### Search among crystals of space group P3m1 for a target volume per atom

To find which of 9 crystals of space group P3m1 has a volume per atom of 10.72 Å³ within 0.60 Å³, I calculated the candidates one by one with WC in SIESTA.

Each candidate's mean atomic mass is known in advance, as shown in the table below.

```
candidate  mean atomic mass (u)
GaSb2AsP2                    75
CoCu5Ag2                     74
InCoNi2Sb                    83
Al2GaP2N                     33
SiC                          20
TiGe3O8                      33
LuCuS2                       76
CuAuI2                      129
ZnPbSeS                      96
```

Among crystals of space group P3m1, a higher mean atomic mass has mostly gone with a larger volume per atom in earlier results, and I chose candidates accordingly.

Starting with Al2GaP2N, I obtain 17.14 Å³. To bring the result down, I turned to SiC, which has a lower mean atomic mass of 20 u. Its result is 10.49 Å³. The search therefore ends here, with this crystal as the one sought.